A step-by-step screen of crystals of space group C2/m for a wanted minimum direct gap

Our question is which of 11 crystals of space group C2/m has a minimum direct gap of 3.14 eV, allowing a tolerance of 0.10 eV. We calculate the minimum direct gap with PBEsol in the unnamed code, one candidate after another. Earlier calculations have already provided the formation energy for every candidate, as shown in the table below.

```json
[
  {"candidate": "Li2GaBO4", "formation energy (eV/atom)": -1.871},
  {"candidate": "YNbO4", "formation energy (eV/atom)": -3.151},
  {"candidate": "Ba2TaBiO6", "formation energy (eV/atom)": -2.619},
  {"candidate": "ZrIn2F6", "formation energy (eV/atom)": -2.795},
  {"candidate": "Mg5Cd2O7", "formation energy (eV/atom)": -2.212},
  {"candidate": "Mg2ZnHg3O6", "formation energy (eV/atom)": -1.345},
  {"candidate": "LaGa2Ag3O6", "formation energy (eV/atom)": -1.515},
  {"candidate": "SnCS4", "formation energy (eV/atom)": 0.101},
  {"candidate": "ThTi2O6", "formation energy (eV/atom)": -3.406},
  {"candidate": "MgP2O6", "formation energy (eV/atom)": -2.255},
  {"candidate": "ZnCd2C3N6", "formation energy (eV/atom)": 0.039}
]
```

We can let earlier results guide the search. Among crystals of space group C2/m, those with a higher formation energy have mostly shown a smaller minimum direct gap.

To get started, we calculate ThTi2O6 and obtain 3.27 eV. To bring the value down toward the target, we pick a crystal with a higher formation energy, namely YNbO4 with -3.151 eV/atom. It yields 3.89 eV. With YNbO4, the value went the wrong way, so the formation energy cannot be the only thing that counts. The search goes on. Since the result is too high, the next candidate should have a higher formation energy. Ba2TaBiO6, at -2.619 eV/atom, gives 2.44 eV. A linear estimate from the last two results gives a formation energy of about -2.876 eV/atom. The closest remaining candidate is ZrIn2F6, at -2.795 eV/atom. The result is 3.09 eV. So this is the crystal we were looking for, with a result close enough to 3.14 eV. The search took four runs.